Let's find the pressure at which the minimum direct gap of MgGeAs2 (I-42d) hits 0.68 eV, within 0.01 eV. We use the unnamed code with PBEsol for each run. The settings we can run are 0, 1.5, 3 and 4.5 GPa, and those are the only ones available to us.

Starting at 3 GPa, we get 0.94 eV.

That is too high, and from one run we can't tell which way to go. So we try 0 GPa as well, which gives 0.68 eV. That is within the tolerance of the target, so the search ends here.